## Screening crystals of space group Cm by longitudinal speed of sound

Among 11 crystals of space group Cm, one with a longitudinal speed of sound of 5.70 km/s to within 0.20 km/s is sought. Each candidate in turn is calculated with PET-OMat-S in UPET 0.3.1. From earlier calculations, the mean nearest-neighbour distances of the candidates are as follows.

| candidate | mean nearest-neighbour distance (Å) |
|---|---|
| AlGaIn3As4P | 2.519 |
| Al5Ru3Mo3 | 2.610 |
| GaIn4Sb2As3 | 2.651 |
| Al2GaIn2P5 | 2.418 |
| Mg2ZnHg2Te5 | 2.775 |
| Y2Sc3AlN6 | 2.171 |
| HfSi3Ge2N8 | 1.880 |
| Al3Ga2As3N2 | 2.093 |
| Pt3IrSi4 | 2.422 |
| Cd5PbS6 | 2.586 |
| In8CdHgSb8Se2 | 2.803 |

For crystals of space group Cm, previous results indicate that the longitudinal speed of sound is mostly lower where the mean nearest-neighbour distance is larger. The search uses this to select candidates. Cd5PbS6 is taken first, with a result of 3.65 km/s. This is too low, so a crystal with a smaller mean nearest-neighbour distance comes next: Y2Sc3AlN6, with a mean nearest-neighbour distance of 2.171 Å. It gives 8.06 km/s. A straight line through the last two results suggests a mean nearest-neighbour distance near 2.393 Å. Al2GaIn2P5, at 2.418 Å, is the nearest remaining candidate and yields 5.82 km/s. This meets the target: Al2GaIn2P5 gives 5.82 km/s, close enough to 5.70 km/s.